The task is to find, among 12 crystals of space group R3c, one with a Young's modulus of 232.1 GPa, within 6.0 GPa. Candidates are calculated one after another with PBEsol in the unnamed code. From earlier calculations we already know the volume per atom of every candidate, as the following table shows.

```
candidate  volume per atom (Å³)
GaInO3                   11.028
ScAlO3                    9.736
CdSnO3                   12.418
AlGaO3                    9.102
ZrCdO3                   12.837
LuYO3                    13.821
InBiS3                   24.458
MgTiO3                   10.160
AlInS3                   19.250
ScGaO3                   10.576
YInO3                    13.492
NaNbO3                   11.929
```

Earlier results for crystals of space group R3c show that those with a larger volume per atom mostly have a lower Young's modulus, and we use this to guide the choice. First, AlInS3 is calculated, with a result of 102.8 GPa. Because the last result is too low, the next choice is GaInO3, a crystal with a smaller volume per atom (11.028 Å³). It gives 198.4 GPa. The result lies below the target, so we pick AlGaO3, whose volume per atom of 9.102 Å³ is smaller. Its result is 312.8 GPa. A linear estimate from the last two results places the target near a volume per atom of 10.461 Å³. The nearest remaining candidate is ScGaO3 (10.576 Å³), which yields 205.0 GPa. We next take MgTiO3, whose volume per atom of 10.160 Å³ is closest to the linear estimate of 10.205 Å³ from the last two results. It gives 216.3 GPa. The value is too low. ScAlO3, whose volume per atom is smaller at 9.736 Å³, comes next and gives 262.4 GPa. After six runs, we stop the search without having found the crystal we were looking for. The rule we followed, together with the values obtained so far, places the wanted volume per atom between 9.736 Å³ and 10.160 Å³. No candidate left on the list lies in that interval. The nearest value we obtained was 216.3 GPa, for MgTiO3.